From 10 crystals of space group P-6m2, a crystal with a transverse speed of sound of 2.614 km/s, within 0.100 km/s, was sought. Each candidate was calculated individually with PBEsol in VASP. The search was guided by the known mean atomic mass of each candidate, given in the table below.

| candidate | mean atomic mass (u) |
|---|---|
| Ba2AuPtAs2 | 136.09 |
| RbGe2AsBr2 | 77.58 |
| TiNb2N3 | 45.95 |
| Na2Be2SbAs | 43.45 |
| RbSn2AsBr2 | 92.94 |
| NbVC2 | 41.97 |
| Co2CuAg | 72.32 |
| RbPb2AsBr2 | 122.43 |
| Ti4AlSiN2 | 34.32 |
| Ta4NbP5 | 97.16 |

The choice was guided by earlier results for crystals of space group P-6m2, in which a higher mean atomic mass mostly went with a lower transverse speed of sound.

1. Starting with NbVC2, we obtained 4.570 km/s.
2. The next candidate, RbSn2AsBr2, was chosen for its higher mean atomic mass of 92.94 u, because the previous value was too high. It gave 1.623 km/s.
3. According to a linear estimate, the target corresponded to a mean atomic mass of about 75.80 u. The next candidate was RbGe2AsBr2 (77.58 u), which gave 1.854 km/s.
4. The value was below the target. A crystal with a lower mean atomic mass, Co2CuAg at 72.32 u, was calculated next and yielded 2.591 km/s.

This matched the target of 2.614 km/s within the tolerance, so this crystal was the one being looked for.